### Search over the pressure for a target lattice parameter a in KLiMn3O6 (C2)

The target is a lattice parameter a of 5.31 Å ± 0.01 Å for KLiMn3O6 (C2). The pressure is varied and each setting is evaluated with PBEsol in VASP 6.6.1. Calculations are available only at the following settings: 0, 4, 8 and 12 GPa.

Starting at 0 GPa, the calculation returns 5.37 Å. It is known that pressure usually shortens the lattice parameters. As the value so far is too high, the search moves to 8 GPa, which gives 5.25 Å.

The linear estimate is 4.0 GPa. The nearest setting, 4 GPa, is calculated next and gives 5.31 Å. The target of 5.31 Å is thus reached within tolerance after three runs.